Calculations with MEAM, done in LAMMPS 22 Jul 2025, are used to find the biaxial strain in the (100) plane at which the mean nearest-neighbour distance of Fe2CoNi5 (Pmmm) comes to 2.4523 Å, within a tolerance of 0.0030 Å. For reference, the available settings are -2.4, -1.6, -0.8 and 0 %, and no others.

At 0 %, the first calculation yields 2.5056 Å. It is known that stretching a crystal usually moves its atoms apart. With the current value too high, the next setting to try is -1.6 %, which yields 2.4697 Å.

A linear estimate from the last two runs puts the target near -2.38 %. The closest setting that can be used is -2.4 %, and it gives 2.4504 Å. With this, the target of 2.4523 Å is reached within the tolerance, and no further runs are needed.